At which share of Se replaced by S does the lattice parameter b of GaSe (single layer) reach 21.68 Å, within 0.04 Å? We answer this with PBE calculations in VASP 6.6.1. Runs can be carried out only at 0, 16.7, 66.7, 83.3 and 100 %, with no intermediate settings.

Starting from 66.7 %, the calculation gives 22.00 Å. Too high, but a single point leaves the direction open, so a second run follows at 16.7 %. It yields 22.31 Å. The last step went the wrong way, so 100 %, on the other side, is next. It gives 21.67 Å. After three runs, 100 % satisfies the target with a value of 21.67 Å.